The search covers 15 films that contain silver, with the goal of an ionisation energy of 6.2 eV within 0.1 eV. One candidate at a time is calculated with PBE, run in GPAW.

Previous calculations supply the band gap of all candidates, as shown in the table below.

| candidate | crystal structure | film | band gap (eV) |
|---|---|---|---|
| CuAgCl2(11-20) | P3m1 | 7.9 Å | 1.341 |
| ZnAg2SiSe4(100) | I-4 | 15.0 Å | 1.060 |
| Ag2S(010) | Cmcm | 3.7 Å | 2.143 |
| Ag2O(111) | Pn-3m | 11.1 Å | 0.349 |
| YAgF4(11-20) | R-3m | 6.0 Å | 2.559 |
| Ag2O3(010) | Fdd2 | 9.7 Å | 0.205 |
| AlAgO2(11-20) | R-3m | 4.4 Å | 1.479 |
| Ag2GeS3(010) | Cmc2_1 | 10.6 Å | 0.938 |
| Cu6Ag2SO3(0001) | – | 12 Å, S at the surface | 0.911 |
| La2AgIrSb2(11-20) | R3m | 9.5 Å | 0.295 |
| CuAgBr2(11-20) | R3m | 6.3 Å | 1.698 |
| Ag2Se(001) | P2_12_12_1 | 7.7 Å | 0.459 |
| Ag2IBr(100) | P4/nmm | 4.3 Å | 1.955 |
| AlAgSeS(010) | Cc | 4.2 Å | 2.705 |
| InAgSe2(110) | I-42d | 10.9 Å | 0.914 |

Among films that contain silver, a larger band gap has mostly gone together with a higher ionisation energy in earlier results, and the search uses this as a guide. The search starts with La2AgIrSb2(11-20). Its calculated ionisation energy is 3.6 eV. As the result falls short of the target, we turn to a crystal with a larger band gap, namely AlAgSeS(010) (2.705 eV), which yields 6.2 eV. That value is close enough to the target of 6.2 eV, so this crystal is the one sought.